# The biaxial strain in the (001) plane at which RbKMg2F6 (P4/mmm) reaches a given volume per atom

The task is to find the biaxial strain in the (001) plane at which RbKMg2F6 (P4/mmm) has a volume per atom of 13.418 Å³, within 0.020 Å³. The runs use PET-OMat-S in UPET. The set of possible settings is fixed. It consists of -2.4, -1.6, -0.8 and 0 %.

Start at 0 %. Result: 13.691 Å³.

Because stretching a crystal usually gives it more volume and the current value is too high, the next setting to try is -1.6 %. This yields 13.414 Å³.

The tolerance is met. The search stops here.

By interpolation, the value would be exactly 13.418 Å³ at about -1.577 %.